The biaxial strain in the (0001) plane at which the maximum zone-centre phonon frequency without LO shift of Na3P (P6_3/mmc) reaches 223.21 cm⁻¹, within 1.00 cm⁻¹, is sought by calculations with PBEsol in GPAW 26.7.0. Calculations are available for -2, -1, 0, +1 and +2 % only.

A first run at -1 % gives 245.30 cm⁻¹. The value exceeds the target, but the direction of change cannot be told from a single run. A further run at -2 % gives 256.94 cm⁻¹.

The target is estimated at about +0.9 % by a straight line through the last two points. A run at +1 %, the nearest available setting, gives 223.74 cm⁻¹. The target is thus met within the tolerance after three runs.